The target is a lattice parameter c of 10.87 Å, with a tolerance of 0.05 Å. There are 17 crystals of space group I-42d that contain arsenic to choose from. We calculate them one at a time, with PET-OMat-S in UPET. The table below lists the mean atomic mass of every candidate. These values are already known.

| candidate | mean atomic mass (u) |
|---|---|
| In2SbAs | 106.6 |
| CdSnAs2 | 95.2 |
| ZnGeAs2 | 72.0 |
| BeSiAs2 | 46.7 |
| In2AsN | 79.6 |
| In2AsP | 83.9 |
| GaAlAs2 | 61.6 |
| MgSnAs2 | 73.2 |
| MgSiAs2 | 50.6 |
| MgGeAs2 | 61.7 |
| MgHfAs2 | 88.2 |
| CdSiAs2 | 72.6 |
| Ga2AsP | 61.3 |
| ZnSiAs2 | 60.8 |
| BeGeAs2 | 57.9 |
| ZnSnAs2 | 83.5 |
| AlInAs2 | 72.9 |

The mean atomic mass is a good guide here. For crystals of space group I-42d that contain arsenic, earlier results show that a higher mean atomic mass mostly means a larger lattice parameter c. We choose candidates with this in mind. The search starts at BeSiAs2. There the lattice parameter c is 10.75 Å. The target is higher than this. We move to a crystal with a higher mean atomic mass. That is BeGeAs2, at 57.9 u. The result is 10.98 Å. A linear estimate from the last two results places the target near a mean atomic mass of 52.5 u. The closest remaining candidate is MgSiAs2, at 50.6 u, giving 10.89 Å. This crystal is the one we wanted. The search ends after three runs.